### Finding the share of Sb replaced by N at which InSb (zinc blende) reaches the wanted mean nearest-neighbour distance

We want to know at which share of Sb replaced by N the mean nearest-neighbour distance of InSb (zinc blende) comes to 2.295 Å, give or take 0.030 Å. The calculations were done with PET-OMAD-S in UPET. I should say that runs are possible at 0, 25, 50, 75 and 100 % and at nothing in between.

The first run was at 0 %, with a result of 2.822 Å.

Next comes 25 %, with a result of 2.457 Å. The reason for this choice is that the first run, at an end of the available settings, gave a value that was too high, which leaves only one side open.

Since the last step helped but didn't go far enough, I continued to 75 %. The result was 2.294 Å.

This result is close enough to 2.295 Å, so no further runs are needed. The search took three runs in total.

Between the runs, an interpolation puts exactly 2.295 Å at about 74.7 %.